Picking out one of the crystals of the Cu3Au type by its density

The task here is to pick out, from 11 crystals of the Cu3Au type, one with a density of 7.778 g/cm³ to within 0.300 g/cm³. The density is calculated one crystal after another, using PET-OMAD-S in UPET. Known mean atomic mass for all candidates:

```
candidate  mean atomic mass (u)
AgPd3                       107
NaGe3                        60
NaHg3                       156
Nb3Si                        77
V3Au                         87
Mg3P                         26
NaPb3                       161
HfAl3                        65
MgNb3                        76
CuPt3                       162
Ag3As                       100
```

Guide for the choice: in earlier results for crystals of the Cu3Au type, those with a higher mean atomic mass mostly also have a higher density. I started with AgPd3, which gives a density of 11.821 g/cm³. That's too high, so next is a crystal with a lower mean atomic mass: HfAl3, at 65 u. It gives 6.455 g/cm³. A linear estimate from the two most recent results suggests a mean atomic mass of approximately 75 u. The nearest remaining candidate is MgNb3, with 76 u, which yields 6.992 g/cm³. A straight line through the last two results puts the target at a mean atomic mass of about 92 u. Among the remaining candidates, V3Au comes nearest, at 87 u. It gives 10.435 g/cm³. The last two results, joined by a straight line, point to a mean atomic mass of about 79 u. Among the candidates left, Nb3Si is nearest, with 77 u, and gives 7.792 g/cm³. This result fits, so this crystal is the answer and the search ends.